We calculate the linear thermal expansion coefficient at 300 K of 9 crystals that contain platinum one by one with PBEsol in Quantum ESPRESSO until one lands within 0.3 ×10⁻⁶/K of 9.9 ×10⁻⁶/K. The table below lists the Debye temperature of each candidate from earlier calculations.

| candidate | structure | elastic Debye temperature (K) |
|---|---|---|
| Al2Pt | antifluorite | 295.8 |
| PtAs2 | Pa-3 | 371.4 |
| AlPt5P | P4/mmm | 308.0 |
| Be5Pt | F-43m | 748.0 |
| PtMo | Pmma | 421.1 |
| Pt3Ir | Cu3Au type | 306.1 |
| Sc3Au2Pt | P-3m1 | 248.5 |
| TiPtGe | half-Heusler | 326.4 |
| K2PtCl4 | P4/mmm | 169.6 |

For crystals that contain platinum, earlier results link a higher Debye temperature to a smaller linear thermal expansion coefficient at 300 K in most cases, and the search follows this trend.

The first candidate is Sc3Au2Pt, with a linear thermal expansion coefficient at 300 K of 14.3 ×10⁻⁶/K.

That is too high, so the next candidate has a higher Debye temperature: AlPt5P, at 308.0 K. It gives 9.8 ×10⁻⁶/K.

That value meets the target, which identifies this crystal and ends the search.